Crystals that contain oxygen selected by minimum direct gap

Which of 12 crystals that contain oxygen has a minimum direct gap of 3.521 eV, to within 0.100 eV? The minimum direct gap is obtained candidate by candidate from PBE+SOC calculations in the unnamed code. Earlier calculations give the mean nearest-neighbour distance of each candidate, as listed in the following table.

```
candidate,structure,mean nearest-neighbour distance (Å)
Si2GeO6,C2,1.645
LaAgO2,R-3m,2.152
Hf3TiO8,I-42m,1.983
LuYAl2O6,I-42m,1.972
KTi2BiO6,Fm-3m,2.126
ZrHf2TiO8,C222,2.021
SnO2,P4_2/mnm,2.089
AlGaO3,R32,1.913
Zr3TiO8,I-42m,1.988
LiNbO2,P6_3/mmc,2.135
HfSi2O6,C2,1.666
TiSn3O8,I-42m,1.974
```

Among crystals that contain oxygen, a larger mean nearest-neighbour distance has in earlier results mostly gone together with a smaller minimum direct gap, and the selection follows this relation.

Calculated first, ZrHf2TiO8 has a minimum direct gap of 2.957 eV. The value lies below the target. The search therefore moves to LuYAl2O6, with a smaller mean nearest-neighbour distance of 1.972 Å, and obtains 3.836 eV. A straight line through the last two results places the target at a mean nearest-neighbour distance of about 1.990 Å. Of the remaining candidates, Zr3TiO8 comes closest (1.988 Å) and gives 3.477 eV. This crystal is therefore the one sought, and the search ends.